Using B3PW91 in VASP, we searched for the pressure at which the minimum direct gap of H4C5 (P2_1/c) equalled 4.36 eV within 0.01 eV. The calculations started from structures that had been relaxed with r2SCAN+D3(BJ). The available settings were 0, 0.5, 1 and 1.5 GPa, and no calculations were made between or beyond them.

The first run, at 0 GPa, gave 4.42 eV.

With the first run at the end of the available range and its result too high, every remaining candidate lay on one side. We took 0.5 GPa next and obtained 4.36 eV.

This fell within the tolerance, so the search was complete after two runs.